Which of 10 crystals of four elements has a density of 9.6 g/cm³, within 0.2 g/cm³? We calculated the density with PBE in GPAW, one candidate at a time. The known values of the mean atomic mass for the candidates are given in the following table.

```
candidate     structure  mean atomic mass (u)
AlSnAsSe         P4/mmm                  74.9
Hf2AlAgO6        P4/mmm                  58.8
KAg2SbS4          I-42m                  63.1
ZrTaAlC          P6_3mc                  77.8
Ga2In2SbAs3        P3m1                  89.5
HfVSiC           P4/mmm                  67.4
VGaGeC             P3m1                  51.3
Sr2Sn2As3Cl3         Cm                  74.4
Li2Cd4AuPt          R3m                 106.9
Zn3AlPt3Sn         Amm2                 115.9
```

Earlier results establish a tendency within crystals of four elements: those with a higher mean atomic mass mostly have a higher density. The candidates were chosen with this in mind.

We began with Zn3AlPt3Sn, for which the density is 12.1 g/cm³. Since the result is too high, Ga2In2SbAs3, whose mean atomic mass is lower at 89.5 u, was calculated next, giving 5.3 g/cm³. Linear estimation from the two most recent results points to a mean atomic mass of about 106.2 u. Among the remaining crystals, Li2Cd4AuPt, with 106.9 u, is closest and gave 9.7 g/cm³. As this value matches the target within the tolerance, the search ends with this crystal, after three runs in total.